Task: find the pressure that gives Cd2SeS (P4/mmm) a Fermi velocity of 3.994 ×10⁵ m/s, within 0.010 ×10⁵ m/s. The answer comes from LDA calculations done in Quantum ESPRESSO. Runs can only be done at 0, 2, 4, 6 and 8 GPa.

The first run, at 4 GPa, gives 4.075 ×10⁵ m/s. The value is too high. With only one run the direction is unknown, so the next run is at 2 GPa. It gives 3.999 ×10⁵ m/s. That meets the target within the tolerance, so the search finishes with two runs.